## Screening crystals of space group C2/m for a given transverse speed of sound

I went looking among 11 crystals of space group C2/m for one with a transverse speed of sound of 2.4 km/s (tolerance 0.1 km/s), running UPET 0.3.1 with PET-OMat-S on one candidate after another.

I already had the mean atomic mass for all of them:

```json
[
  {"candidate": "Ge3Pb", "mean atomic mass (u)": 106.27},
  {"candidate": "NaLiPd6", "mean atomic mass (u)": 83.56},
  {"candidate": "CuAu4", "mean atomic mass (u)": 170.29},
  {"candidate": "Al8Ge3C3", "mean atomic mass (u)": 33.56},
  {"candidate": "K2BiSbS4", "mean atomic mass (u)": 67.15},
  {"candidate": "Na3InCo2O6", "mean atomic mass (u)": 33.14},
  {"candidate": "HgPdPtTe3", "mean atomic mass (u)": 147.48},
  {"candidate": "Al5Co2Pt3", "mean atomic mass (u)": 83.80},
  {"candidate": "Zr2HfMoN4", "mean atomic mass (u)": 64.11},
  {"candidate": "Ta6CN2", "mean atomic mass (u)": 125.08},
  {"candidate": "Sc2AlIn2N5", "mean atomic mass (u)": 41.66}
]
```

The choice was guided by earlier results on crystals of space group C2/m: those with a higher mean atomic mass mostly have a lower transverse speed of sound.

The first candidate was Na3InCo2O6. Its transverse speed of sound is 3.6 km/s.

Too high. Next I took NaLiPd6, whose mean atomic mass is higher (83.56 u), and got 2.0 km/s.

The last two points, on a straight line, suggest a mean atomic mass of about 70.96 u. Among those left, K2BiSbS4 is nearest with 67.15 u. It came out at 2.4 km/s.

So this is the crystal I was looking for, and I stopped after three runs.